At which biaxial strain in the (0001) plane does the Fermi velocity of VN (NiAs type) reach 2.823 ×10⁵ m/s, within 0.005 ×10⁵ m/s? Calculations with PBEsol in Quantum ESPRESSO answer this. Calculations are available only at -1, -0.5, 0, +0.5 and +1 %.

Starting at 0 %, the value is 2.850 ×10⁵ m/s. The value is too high. With one run the direction is unknown, so a second is made at −1 %, giving 2.801 ×10⁵ m/s. Through the last two results, a straight line meets the target at about −0.55 %, so the next run is at −0.5 %. It gives 2.824 ×10⁵ m/s. That is close enough to 2.823 ×10⁵ m/s. The search needed three runs in all.